Which of 10 crystals of three elements has a band gap of 4.513 eV, within 0.100 eV? To answer this, we calculate the band gap with LDA in VASP, one candidate at a time. These calculations start from structures that had been relaxed with r2SCAN, not with the method used for the values themselves.

The table below gives the known mean atomic mass of each candidate.

```
candidate          mean atomic mass (u)
Mo2SiGe3 (Amm2)                   72.98
AlIn4P5 (R3m)                     64.11
Hf4CN3 (Pm-3m)                    96.00
Si2GeO6 (C222)                    24.98
MgZn2N2 (P-3m1)                   36.62
CoNiGe2 (Pmc2_1)                  65.72
GaIn4N5 (R-3m)                    59.90
MoTeO6 (P4/mbm)                   39.94
LiSc2Pt (Heusler)                 72.98
LaAgO2 (P6_3/mmc)                 69.69
```

Earlier results for crystals of three elements show that those with a higher mean atomic mass mostly have a smaller band gap, and this guides the choice of candidates.

1. The search starts with LiSc2Pt, which gives 0.000 eV.
2. That is too low, so the next candidate should have a lower mean atomic mass: Si2GeO6, at 24.98 u. It gives 4.578 eV.

That is close enough to 4.513 eV, and the search ends with this crystal.